This entry searches 12 crystals of 5 elements for one with a volume per atom of 13.21 Å³, within 0.50 Å³. Candidates are calculated one by one with MACE-MPA-0+D3(BJ) in MACE. Known mean atomic mass for each candidate:

```
candidate       structure  mean atomic mass (u)
ZnBe3TeSe2S            Cm                    51
Rb2CdSeSO6           R-3m                    45
Al2InSi3C3N3         P31m                    28
SrEuZrHfO6          F-43m                    61
Cd4Hg4Te6SeS         Pmm2                   133
PtSiTeSe2S             Cm                    90
Al2GaIn5Sb2P6          Pm                    70
NaLiTaNbSe6            R3                    78
Hf4As2BrClO4           P1                    87
Ba2Sr2ZrHf3O12       P4mm                    63
Al3In3Sb2AsP3        P31m                    70
Li4Cd2SiGeO8           C2                    30
```

For crystals of 5 elements, mean atomic mass and volume per atom mostly rise together: a higher mean atomic mass, a larger volume per atom. This guides which candidate comes next.

The first candidate is Al2GaIn5Sb2P6. Its volume per atom is 25.43 Å³.

Above the target. A lower mean atomic mass is needed, so Al2InSi3C3N3 comes next, with 28 u. Its result is 11.01 Å³.

A straight line through the last two results puts the target at a mean atomic mass of about 34 u. Of the candidates left, Li4Cd2SiGeO8 comes nearest, with 30 u. It gives 12.18 Å³.

Too low, so the search moves to a higher mean atomic mass. Rb2CdSeSO6 has 45 u and gives 17.02 Å³.

No match found. Going by the results so far and the search rule, the wanted crystal should have a mean atomic mass from 30 u to 45 u. No untried candidate has a mean atomic mass in this range. The closest result was 12.18 Å³, for Li4Cd2SiGeO8.